**Selecting from crystals of the CsCl type by Debye temperature**

We search among 14 crystals of the CsCl type for one with a Debye temperature of 509.0 K within 20.0 K, computing one candidate at a time with LDA in SIESTA. Earlier calculations give the mean nearest-neighbour distance for every candidate, as the following table shows.

<table>
<tr><th>candidate</th><th>mean nearest-neighbour distance (Å)</th></tr>
<tr><td>ScRu</td><td>2.7209</td></tr>
<tr><td>InNi</td><td>2.6601</td></tr>
<tr><td>ScRh</td><td>2.7349</td></tr>
<tr><td>FeCo</td><td>2.3990</td></tr>
<tr><td>MgAg</td><td>2.8096</td></tr>
<tr><td>LiMg</td><td>2.9110</td></tr>
<tr><td>AlRh</td><td>2.5573</td></tr>
<tr><td>ZnIr</td><td>2.5719</td></tr>
<tr><td>YZn</td><td>2.9911</td></tr>
<tr><td>AlCo</td><td>2.4196</td></tr>
<tr><td>MnSi</td><td>2.3827</td></tr>
<tr><td>MgAu</td><td>2.7995</td></tr>
<tr><td>AlPd</td><td>2.6151</td></tr>
<tr><td>NiSn</td><td>2.7003</td></tr>
</table>

Among crystals of the CsCl type, a larger mean nearest-neighbour distance has mostly gone together with a lower Debye temperature in earlier results, and the search makes use of this. For AlPd, the first candidate, we obtain a Debye temperature of 375.9 K. Since the result is too low, we go to a smaller mean nearest-neighbour distance: AlCo, at 2.4196 Å, gives 656.4 K. From a linear estimate through the last two points, the target lies at a mean nearest-neighbour distance of about 2.5223 Å. AlRh, at 2.5573 Å, comes closest and returns 503.4 K. That is within the tolerance, so the search has found its crystal.